**Picking one of the crystals of space group Cc that contain oxygen by its maximum zone-centre phonon frequency without LO shift**

Task: which of 13 crystals of space group Cc that contain oxygen has a maximum zone-centre phonon frequency without LO shift of 847.13 cm⁻¹, within 9.00 cm⁻¹? We calculate the maximum zone-centre phonon frequency without LO shift with PBEsol in VASP, one candidate at a time.

We already know the mean nearest-neighbour distance of every candidate from earlier calculations:

<table>
<tr><th>candidate</th><th>mean nearest-neighbour distance (Å)</th></tr>
<tr><td>HfSiN2O</td><td>1.7255</td></tr>
<tr><td>SnO2</td><td>1.9468</td></tr>
<tr><td>TiSiN2O</td><td>1.7109</td></tr>
<tr><td>ZrSiN2O</td><td>1.7313</td></tr>
<tr><td>SiGeAs2O</td><td>1.9814</td></tr>
<tr><td>Mg2SiGeO6</td><td>1.7520</td></tr>
<tr><td>TiGeP2O</td><td>1.9946</td></tr>
<tr><td>HfGeN2O</td><td>1.8251</td></tr>
<tr><td>GeO2</td><td>1.7463</td></tr>
<tr><td>SiO2</td><td>1.6159</td></tr>
<tr><td>Ti2N2O</td><td>1.8799</td></tr>
<tr><td>SiGeSb2O</td><td>2.0822</td></tr>
<tr><td>SiGeN2O</td><td>1.6987</td></tr>
</table>

Which candidate comes next? For crystals of space group Cc that contain oxygen, earlier results help. A larger mean nearest-neighbour distance there mostly means a lower maximum zone-centre phonon frequency without LO shift.

We start with SiO2. Its maximum zone-centre phonon frequency without LO shift comes out as 1230.72 cm⁻¹. Too high. We move to a larger mean nearest-neighbour distance and choose TiGeP2O, whose mean nearest-neighbour distance is 1.9946 Å. The result is 714.09 cm⁻¹. We draw a straight line through the last two results. It points to a mean nearest-neighbour distance of about 1.8971 Å. The closest remaining crystal is Ti2N2O (1.8799 Å). Its result is 823.04 cm⁻¹. From the last two points, a straight line suggests a mean nearest-neighbour distance near 1.8545 Å. We take HfGeN2O, which has 1.8251 Å. The result is 850.81 cm⁻¹. So this crystal is the one we wanted. We stop.